### Which of the films that contain yttrium has the wanted ionisation energy

We look for an ionisation energy of 6.0 eV, within 0.1 eV, among 14 films that contain yttrium. The candidates are calculated one after the other with PBE, run in SIESTA 5.4.2.

We start from values found in earlier calculations. The following table gives the band gap for each candidate.

| candidate | crystal structure | film | band gap (eV) |
|---|---|---|---|
| Y2ScInN4(100) | I-4m2 | 9.6 Å | 1.1 |
| LuYV2O8(100) | I-4m2 | 3.6 Å | 3.2 |
| Y2ScAlN4(11-20) | R3m | 6.6 Å | 1.4 |
| YSc5N6(100) | C2/m | 9.7 Å | 0.4 |
| Y2ScGaN4(11-20) | – | 8 Å, Ga at the surface | 1.3 |
| YScN2(11-20) | – | 8 Å, Sc at the surface | 1.4 |
| LaLu2YO6(11-20) | – | 8 Å, Y at the surface | 2.8 |
| NaYO2(11-20) | R-3m | 6.8 Å | 2.9 |
| YInP2(11-20) | R-3m | 4.0 Å | 1.1 |
| YTaPb2O6(010) | Amm2 | 9.3 Å | 2.5 |
| YScO3(11-20) | P3m1 | 7.1 Å | 3.2 |
| YAl3N4(100) | C2/m | 14.8 Å | 1.2 |
| Y2ScBiN4(11-20) | – | 8 Å, Bi at the surface | 1.4 |
| YOF(0001) | R-3m | 12.5 Å | 4.5 |

In earlier results for films that contain yttrium, crystals with a larger band gap mostly show a higher ionisation energy. The choice of candidate follows this trend.

First in line is YInP2(11-20). The calculated ionisation energy is 4.7 eV. That is too low, so next we pick a crystal with a larger band gap: YTaPb2O6(010), at 2.5 eV. It gives 5.9 eV. We are now within the tolerance, so this is the crystal the search was meant to find.